A wanted Young's modulus among crystals of space group Pm that contain sulfur

We calculate the Young's modulus of 15 crystals of space group Pm that contain sulfur one after another, with MACE-MPA-0+D3(BJ) in MACE 0.3.16, until one lands within 2 GPa of 33 GPa. The mean nearest-neighbour distance of each candidate is known from earlier calculations and appears below.

| candidate | mean nearest-neighbour distance (Å) |
|---|---|
| Bi2Sb2TeSe2S3 | 2.832 |
| ZrHfTi2S8 | 2.484 |
| Th2Se3S3 | 2.563 |
| Ga8Te2Se5S | 2.459 |
| W3MoTeSe3S4 | 2.467 |
| Sb8SeS11 | 2.548 |
| Zn5HgS6 | 2.345 |
| W3MoTe2Se2S4 | 2.483 |
| Ga4Te2SeS | 2.463 |
| ZrPtSe2S2 | 2.484 |
| Mo4Te6SeS | 2.622 |
| HfPtSe2S2 | 2.478 |
| AlGa3In4Se4S4 | 2.474 |
| Bi4Se3SCl4 | 2.816 |
| Bi4Te3Se2S | 2.928 |

The choice follows a trend seen in earlier results for crystals of space group Pm that contain sulfur. Those with a larger mean nearest-neighbour distance mostly have a lower Young's modulus. The candidate AlGa3In4Se4S4 goes first and gives 45 GPa. Since the value is too high, we choose Th2Se3S3, whose mean nearest-neighbour distance is larger at 2.563 Å. Its result is 33 GPa. This crystal meets the target of 33 GPa. The search ends after two runs.